### Matching a target change in volume per atom in Al (fcc) through the pressure

Which pressure brings the change in volume per atom of Al (fcc) to -3.7 %, give or take 0.4 %? The calculations below, done with PBEsol in SIESTA 5.4.2, settle it. As for the grid, it covers 4, 8, 12 and 16 GPa and nothing in between, since no other settings could be run.

A first run at 16 GPa yields -12.1 %. With the first run at the end of the range already too low, the search could only move one way. Running 8 GPa gave -7.0 %.

Based on a straight line through the previous two runs, about 2.8 GPa should do it. Running at 4 GPa, the nearest option, gives -3.9 %. Close enough: the result is within tolerance, and three runs were needed in total.

Here are all the runs described above, in the order I made them:

| pressure (GPa) | change in volume (%) |
|---|---|
| 16 | -12.1 |
| 8 | -7.0 |
| 4 | -3.9 |